The question is which of 11 crystals that contain aluminium has a shear modulus of 22 GPa, within 3 GPa. To answer it, the shear modulus is calculated with MACE-MPA-0 in MACE, one candidate after the other. The table lists the mean nearest-neighbour distance of each candidate, taken from earlier calculations.

| candidate | mean nearest-neighbour distance (Å) |
|---|---|
| Al2GaInSb4 (Pmm2) | 2.71 |
| YScAlInN4 (Cm) | 2.13 |
| YAlO3 (R3) | 2.00 |
| TiAl3 (Cu3Au type) | 2.80 |
| AlIn2TlSb4 (P-4m2) | 2.81 |
| ZrAlInNi2 (Cmmm) | 2.62 |
| Al3FeCo4 (P4/mmm) | 2.46 |
| YScAl2O6 (P-3m1) | 1.94 |
| Ti2Al3Rh (Pmm2) | 2.71 |
| Zn2Al5 (C2/m) | 2.81 |
| Al2GaInP2N2 (Pm) | 2.09 |

Earlier results for crystals that contain aluminium show that those with a larger mean nearest-neighbour distance mostly have a lower shear modulus. This guides the choice of candidates.

The search begins with AlIn2TlSb4. Its shear modulus is 17 GPa.

This is too low, so a crystal with a smaller mean nearest-neighbour distance is tried next: Al2GaInSb4, whose mean nearest-neighbour distance is 2.71 Å. It gives 23 GPa.

With this result, the search has found its crystal after two runs.